The aim is to find which of 15 crystals of space group R-3m that contain germanium has a density of states near the Fermi level of 0.605 states/eV per atom, within 0.030 states/eV per atom. The density of states near the Fermi level is calculated for one candidate at a time with PBE in GPAW.

For each candidate, the mean nearest-neighbour distance was already available from earlier calculations:

| candidate | mean nearest-neighbour distance (Å) |
|---|---|
| CaLi4CdGe2 | 2.739 |
| In2AuPtGe2 | 2.725 |
| TiNbGe2 | 2.600 |
| ZrTiGe2 | 2.639 |
| CaGe2 | 2.754 |
| Mn3Ni3Ge2 | 2.458 |
| NiRuGe4 | 2.503 |
| HfNbGe2 | 2.656 |
| HfTiGe2 | 2.635 |
| ZnGeTe2 | 2.916 |
| TaNbGe2 | 2.629 |
| ZrTaGe2 | 2.661 |
| TaVGe2 | 2.554 |
| TiVGe2 | 2.536 |
| TiTaGe2 | 2.601 |

Earlier results for crystals of space group R-3m that contain germanium show that those with a larger mean nearest-neighbour distance mostly have a lower density of states near the Fermi level. This was used to guide the choice of the next candidate.

We start with ZnGeTe2, which gives a density of states near the Fermi level of 0.306 states/eV per atom. The result is below the target, so we choose a crystal with a smaller mean nearest-neighbour distance, namely CaGe2 (2.754 Å). It gives 0.171 states/eV per atom. The result of CaGe2 goes against the rule of thumb and lies further from the target, so the mean nearest-neighbour distance does not explain everything. The search continues. Since the value is too low, the next candidate is TaVGe2, with a smaller mean nearest-neighbour distance of 2.554 Å. Its result is 1.053 states/eV per atom. A straight line through the last two results puts the target at a mean nearest-neighbour distance of about 2.656 Å. Of the remaining candidates, HfNbGe2 comes nearest (2.656 Å), and it gives 0.575 states/eV per atom. HfNbGe2 meets the target with 0.575 states/eV per atom, after four runs.